Screening crystals that contain tellurium for a target volume per atom

Question: which of 11 crystals that contain tellurium has a volume per atom of 19.431 Å³, within 0.300 Å³? The volume per atom is calculated for one candidate at a time with WC in SIESTA 5.4.2. Known in advance for all candidates: the mean atomic mass.

```json
[
  {"candidate": "MgSnTeSe (R3m)", "mean atomic mass (u)": 87},
  {"candidate": "ZnBeTeSe (P3m1)", "mean atomic mass (u)": 70},
  {"candidate": "BaTiTe3 (P6_3/mmc)", "mean atomic mass (u)": 114},
  {"candidate": "ZnCdTeSe (R3m)", "mean atomic mass (u)": 96},
  {"candidate": "Pb4Te2SeS (P4/mmm)", "mean atomic mass (u)": 149},
  {"candidate": "VTeF2 (P4/mmm)", "mean atomic mass (u)": 54},
  {"candidate": "Mn2Cd2Te3Se (P3m1)", "mean atomic mass (u)": 100},
  {"candidate": "GaInTe2 (I222)", "mean atomic mass (u)": 110},
  {"candidate": "SnTe (rock salt)", "mean atomic mass (u)": 123},
  {"candidate": "ZnAlSbTe (R3m)", "mean atomic mass (u)": 85},
  {"candidate": "HgTe (NiAs type)", "mean atomic mass (u)": 164}
]
```

Earlier results for crystals that contain tellurium show that a higher mean atomic mass mostly goes with a larger volume per atom. This guides the choice of the next candidate.

1. The first candidate, MgSnTeSe, gives 26.809 Å³.
2. Since the value is above the target, VTeF2 follows, with its lower mean atomic mass of 54 u. It gives 19.286 Å³.

That matches the target within tolerance. The search ends with this crystal.